**Finding the strain along [001] under uniaxial stress at which NbWAs2P2 (Cm) reaches a set density**

Problem: at which strain along [001] under uniaxial stress does the density of NbWAs2P2 (Cm) reach 8.23 g/cm³, within 0.01 g/cm³? Calculations with PBEsol in GPAW answer this. The setting must be one of -3, -1.5, 0, +1.5 and +3 %, as no other runs are possible.

The first run, at 0 %, gives 8.34 g/cm³.

Here the value is too high. It is known that stretching a crystal usually lowers its density, so +3 % is chosen next. The run gives 8.23 g/cm³.

This is within the tolerance, so the search ends here.